This search concerns BN (R3m) and its minimum optical phonon frequency. The target is 765.16 cm⁻¹, with a tolerance of 0.50 cm⁻¹. The setting to vary is the biaxial strain in the (0001) plane, and the runs use r2SCAN+rVV10 in VASP 6.6.1. We can run calculations at the following settings only: -1, 0, +1 and +2 %.

The first setting tried is -1 %. The calculation gives 756.51 cm⁻¹. The first run was made at a setting at one end of the range, and its value was too low, so only settings on one side remain. The next run therefore uses +1 %, which gives 765.31 cm⁻¹. The result falls inside the tolerance. The search is complete. Between the runs, the value would be exactly 765.16 cm⁻¹ at about +0.97 %, by interpolation.